A target density of 4.788 g/cm³ for RbPbBr3 (cubic perovskite), within 0.050 g/cm³, is approached by varying the pressure, with each run computed using PBE in Quantum ESPRESSO. Runs could be performed at 0, 2, 4 and 6 GPa only.

The first run, at 0 GPa, gives 4.125 g/cm³. 4 GPa was tried next, because the value so far was too low and pressure raises the density. It gave 4.794 g/cm³. The result falls within the tolerance, and the search was terminated at this point.